## Tuning the volume per atom of TiSnPb2O6 (Amm2) by biaxial strain in the (001) plane

We look for the biaxial strain in the (001) plane at which the volume per atom of TiSnPb2O6 (Amm2) reaches 13.186 Å³, within 0.005 Å³, using PBEsol in VASP 6.6.1. The available settings are -1, -0.5, 0, +0.5 and +1 %, and runs are limited to these.

A first run at -1 % returns 13.083 Å³.

The value so far is too low. Since stretching a crystal usually gives it more volume, the next run uses -0.5 %, which gives 13.084 Å³.

Not far enough yet. The next run, at +0.5 %, yields 13.137 Å³.

Linearly, the last two runs point to about +1.42 %. Running at +1 %, the nearest available, yields 13.184 Å³.

That is close enough to the target of 13.186 Å³, and the search stops here.

The runs described above are listed below in the order they were made.

\begin{tabular}{lr}
\hline
strain (\%) & volume per atom (Å³) \\
\hline
-1 & 13.083 \\
-0.5 & 13.084 \\
0.5 & 13.137 \\
1 & 13.184 \\
\hline
\end{tabular}